# Dependence of the volume per atom of Ta2Nb4CN2 (C2) on the strain along [001] under uniaxial stress

For Ta2Nb4CN2 (C2), the strain along [001] under uniaxial stress is varied until the calculated volume per atom equals 13.507 Å³ within 0.006 Å³. All runs use r2SCAN in VASP. Calculations are available only at the settings -1, -0.5, 0, +0.5 and +1 %.

Starting at −0.5 %, the calculation produces 13.535 Å³. It is established that stretching a crystal usually gives it more volume. Since the value so far is too high, the search moved to −1 %, where the calculation gave 13.506 Å³. Since this value is within the tolerance of the target value, no further runs are needed.